**Poisson's ratio of InN (wurtzite) versus biaxial strain in the (0001) plane: search for a target value**

Target: a Poisson's ratio of 0.3009 for InN (wurtzite), within 0.0020. The biaxial strain in the (0001) plane is varied, and each run is calculated with PBEsol in Quantum ESPRESSO. Runs can be made at -1.2, 0, +1.2 and +2.4 % and at no other settings.

At 0 %, the first run yields 0.3244.

Too high, and the direction is not yet known. A probe at +2.4 % gives 0.3004.

This satisfies the target within tolerance, and the search ends.

Interpolation between the runs places exactly 0.3009 at about +2.35 %.